Which of these 11 crystals that contain bismuth has a band gap of 3.460 eV, within 0.100 eV? The band gap is calculated with HSEsol in VASP 6.6.1, one candidate at a time. Each crystal structure had first been relaxed with PBE, and these calculations build on that. The table below gives the known mean atomic mass for each candidate.

```
candidate    structure  mean atomic mass (u)
SnBi2Te4         I-4m2                   150
Au2BiAsO8           C2                    67
LaScAlBiO6          R3                    52
CsBiTeSe          Pmm2                   137
LaAl2BiO6     P4_2/mcm                    50
NaBiO2        P6_3/mmc                    66
GeSnBi2O7         Imma                    66
Cs4TaBiCl12      P-3m1                    75
BaCr2Bi2O       P4/mmm                   113
InBiO2        P6_3/mmc                    89
Bi4Te3            R-3m                   174
```

In earlier results for crystals that contain bismuth, the ones with a higher mean atomic mass mostly had a smaller band gap. This serves as a guide for the search.

A first calculation for NaBiO2 yields a band gap of 1.149 eV.

The value falls short, so the search turns to LaAl2BiO6, whose mean atomic mass is lower at 50 u. Its result is 3.877 eV.

A linear estimate from the last two results points to a mean atomic mass of about 52 u. LaScAlBiO6, at 52 u, is the nearest of those left, and its result is 3.456 eV.

That matches 3.460 eV within the tolerance, so this crystal is the one sought, found after three runs.